The aim here is a density of 4.26 g/cm³ for CsSnI3 (cubic perovskite), accurate to 0.01 g/cm³, and the setting to vary is the strain along [001] under uniaxial stress. All runs use PW91 in VASP 6.6.1. It is worth stating the constraint explicitly: the only settings available for runs are -1.6, -0.8, 0, +0.8 and +1.6 %.

At 0 %, the starting point, the result is 4.21 g/cm³. The value so far is too low. Since stretching a crystal usually lowers its density, the next setting should lie on the side this indicates, and so we take -1.6 %, which gives 4.26 g/cm³. The result is close enough to the target of 4.26 g/cm³, and no further runs are needed.